### Identifying a crystal with the required minimum direct gap from among crystals of space group R-3m that contain oxygen

Which of 10 crystals of space group R-3m that contain oxygen has a minimum direct gap of 1.726 eV, within 0.100 eV? Candidates are calculated one by one, using SCAN in VASP. The geometries used here are those obtained from an earlier relaxation with PBE. Each candidate's mean atomic mass is known in advance, as shown here.

```
candidate  mean atomic mass (u)
ZnSnO2                    54.02
KSbO2                     48.21
ZrSiO4                    30.55
LiBiO2                    61.98
KPd2O3                    49.99
Zr3HfO8                   48.35
HfSiO4                    45.10
SiGeO4                    27.45
TiSiO4                    23.32
Ni2SO                     41.36
```

The selection draws on earlier results for crystals of space group R-3m that contain oxygen, in which a higher mean atomic mass has mostly been accompanied by a smaller minimum direct gap. Starting with Ni2SO, the minimum direct gap comes out at 2.190 eV. The value exceeds the target. We therefore moved to HfSiO4, whose mean atomic mass is higher at 45.10 u, and obtained 4.324 eV. The result for HfSiO4 moved away from the target, contrary to the rule of thumb, so the mean atomic mass is not the only factor at work. Since the value is too high, the search moves to a higher mean atomic mass and takes LiBiO2 (61.98 u), which yields 1.659 eV. This crystal fits the target, and the search stops here.